A search among crystals of three elements for a given mean nearest-neighbour distance

The question here is which of 11 crystals of three elements has a mean nearest-neighbour distance of 2.11 Å, within 0.03 Å, where the mean nearest-neighbour distance is calculated with PBEsol in the unnamed plane-wave code one candidate at a time.

We already have the mean atomic mass for all candidates, and it is listed here.

| candidate | mean atomic mass (u) |
|---|---|
| Al2In3Sb5 (I-4m2) | 101 |
| In2NiAu (C2/m) | 121 |
| Hf3W3C5 (Cm) | 104 |
| NbVN2 (P-6m2) | 43 |
| MgTiO3 (R3c) | 24 |
| Ca3GeO (Imma) | 42 |
| BaZn3Ga (I4mm) | 81 |
| YAuGe (P6_3mc) | 120 |
| In4Sb3As (I-42m) | 112 |
| MgVSe2 (C2/m) | 58 |
| MnFePt6 (Fm-3m) | 160 |

The choice is guided by a pattern seen in earlier results for crystals of three elements: a higher mean atomic mass mostly comes with a larger mean nearest-neighbour distance.

The first candidate is YAuGe, and its mean nearest-neighbour distance comes out as 2.73 Å. That is too high, so a crystal with a lower mean atomic mass is next: NbVN2, whose mean atomic mass is 43 u. It gives 2.11 Å. That matches the target of 2.11 Å closely enough, and this crystal is the one the search was after.